# Searching crystals of two elements for a given Fermi velocity

Which of these 9 crystals of two elements has a Fermi velocity of 3.4 ×10⁵ m/s, within 0.1 ×10⁵ m/s? Each candidate is calculated in turn, with TPSS in VASP. The atomic positions and cells were relaxed with PBE+D3(BJ) before this step.

The table gives the mean atomic mass, known for all candidates.

<table>
<tr><th>candidate</th><th>structure</th><th>mean atomic mass (u)</th></tr>
<tr><td>GeSe2</td><td>CdI2 type</td><td>77</td></tr>
<tr><td>CuSe</td><td>rock salt</td><td>71</td></tr>
<tr><td>VS2</td><td>CdI2 type</td><td>38</td></tr>
<tr><td>NbTe2</td><td>CdI2 type</td><td>116</td></tr>
<tr><td>ZrTe2</td><td>CdI2 type</td><td>115</td></tr>
<tr><td>CoSe</td><td>P4/nmm</td><td>69</td></tr>
<tr><td>PtSe2</td><td>CdI2 type</td><td>118</td></tr>
<tr><td>TiSe2</td><td>CdI2 type</td><td>69</td></tr>
<tr><td>VSe2</td><td>CdI2 type</td><td>70</td></tr>
</table>

Among crystals of two elements, earlier results link the two properties. When the mean atomic mass is higher, the Fermi velocity is mostly higher. The choice follows this.

The search begins with NbTe2, whose Fermi velocity is 4.6 ×10⁵ m/s. Too high. Next comes a crystal with a lower mean atomic mass, ZrTe2 (115 u). Result: 5.5 ×10⁵ m/s. ZrTe2 breaks the rule of thumb. Its result lies further from the target. Other factors besides the mean atomic mass matter. The search continues. Since the result is too high, the next candidate has a lower mean atomic mass. This is GeSe2, with 77 u. Its result: 3.3 ×10⁵ m/s. This is the crystal that was sought.